The task: find the strain along [110] under uniaxial stress at which the density of CuAgSn (I4/mmm) comes to 8.47 g/cm³, within 0.01 g/cm³. The runs use PBE in the unnamed plane-wave code. Each run must use one of the listed settings. These are -1, 0, +1 and +2 %.

We start at 0 %. The result is 8.44 g/cm³. Here the result is too low. It is known that stretching a crystal usually lowers its density. Following this, we try -1 %. It yields 8.47 g/cm³. The result matches 8.47 g/cm³ within the tolerance. We stop here.